**Finding the right pressure for a chosen density in Re (hcp)**

At which pressure does the density of Re (hcp) reach 20.56 g/cm³, give or take 0.02 g/cm³? Calculations with PBE in the unnamed plane-wave code can answer that. Results can be obtained for -2, -1, 0, 3, 7, 15, 30, 50, 75 and 100 GPa and nothing in between.

We start at 0 GPa and get 20.68 g/cm³. The value so far is too high. Since pressure raises the density, the next setting to try is -1 GPa, which gives 20.62 g/cm³. On a straight line through the last two points, the target sits at about -2.0 GPa. The closest setting available is -2 GPa, with a result of 20.57 g/cm³. That is close enough, and the search ends.